The aim is to identify, among 11 crystals that contain chromium, one with a minimum direct gap of 0.72 eV within 0.04 eV. The candidates are calculated one after the other with rev-vdW-DF2 in VASP. Values of the mean nearest-neighbour distance are available from earlier calculations for all candidates and are summarised in the following table.

```
candidate,structure,mean nearest-neighbour distance (Å)
CrWSe4,P-6m2,2.49
CrMo3O12,Pm,1.74
Cr3WO12,Pm,1.69
CrMoSe4,P-6m2,2.48
CrMoS4,P-6m2,2.35
CrWS4,P-6m2,2.36
CrHg2O4,C2/c,1.81
CrSe2,P6_3/mmc,2.42
CrMoO6,P2_1/m,1.71
CrWO6,P2_1/m,1.73
CrWO6,Amm2,1.72
```

The selection makes use of the observation, from earlier results for crystals that contain chromium, that a larger mean nearest-neighbour distance is mostly accompanied by a smaller minimum direct gap.

For the first candidate, Cr3WO12, the calculation gives 1.27 eV. The value is too high. The next candidate is therefore CrMoS4, whose mean nearest-neighbour distance is larger, at 2.35 Å, and for which 0.69 eV is obtained. This crystal meets the target of 0.72 eV within the tolerance and is thus the one that was sought. The search required two runs.